Finding a crystal with a given longitudinal speed of sound among crystals that contain nitrogen

We want a crystal with a longitudinal speed of sound of 8.38 km/s, to within 0.10 km/s, from a list of 10 crystals that contain nitrogen. The calculations, with MACE-MPA-0 in MACE 0.3.16, go one candidate at a time.

The following table shows the mean atomic mass of each candidate, a property available before the search begins.

| candidate | mean atomic mass (u) |
|---|---|
| LaN (rock salt) | 76 |
| TaSeN (P2_1/c) | 91 |
| ZrHf3N4 (C2/m) | 85 |
| Mg4SiGe3N8 (P1) | 28 |
| AlN (rock salt) | 20 |
| Ti3MoN4 (Pmmm) | 37 |
| Ti2NbN3 (Immm) | 38 |
| W2N (P-31m) | 127 |
| SrCaZnN2 (Cmcm) | 44 |
| Zr3Ti2N5 (C2/m) | 44 |

In earlier results for crystals that contain nitrogen, the mean atomic mass and the longitudinal speed of sound have mostly moved in opposite directions, so that a higher mean atomic mass meant a lower longitudinal speed of sound. The search follows this trend. The first candidate is AlN, whose longitudinal speed of sound comes out at 11.52 km/s. Too high, so we move to a higher mean atomic mass. The choice is ZrHf3N4, whose mean atomic mass is 85 u, and its result is 6.08 km/s. Since the value falls short, the search moves to Zr3Ti2N5, whose mean atomic mass of 44 u is lower. It gives 8.01 km/s. A straight line through the last two results puts the target at a mean atomic mass of about 36 u. Of the candidates left, Ti3MoN4 comes nearest (37 u), and it gives 8.41 km/s. That result lies within the tolerance, which makes this crystal the one being sought. The search ends after four runs.